## Setting the lattice parameter c of KNb2BiO6 (P4/mmm) by way of the pressure

The target for KNb2BiO6 (P4/mmm) is a lattice parameter c of 7.9950 Å, within 0.0060 Å. The setting to find is the pressure, and PET-MAD-S 1.6 calculations in UPET 0.3.1 are used for it. Calculations can be done at 0, 2.5, 5 and 10 GPa and at no other setting.

The first run, at 0 GPa, gives 8.0239 Å. We are too high at the moment. Since pressure usually shortens the lattice parameters, 2.5 GPa is the sensible next step. It comes out at 7.9913 Å. Good enough. The search is finished. For exactly 7.9950 Å, interpolation between the runs gives roughly 2.22 GPa.